The aim is to find the biaxial strain in the (11-20) plane at which Si3Ge (P-6m2) has a mean nearest-neighbour distance of 2.353 Å, to within 0.001 Å. The runs use PET-OMAD-S in UPET. Only the settings -0.75, 0, +0.75 and +1.5 % are available, so the search is limited to these values.

First setting: 0 %. Result: 2.364 Å. Because stretching a crystal usually moves its atoms apart and the current value is too high, the next setting to try is -0.75 %. This yields 2.353 Å. This meets the target of 2.353 Å within the tolerance. The search is complete.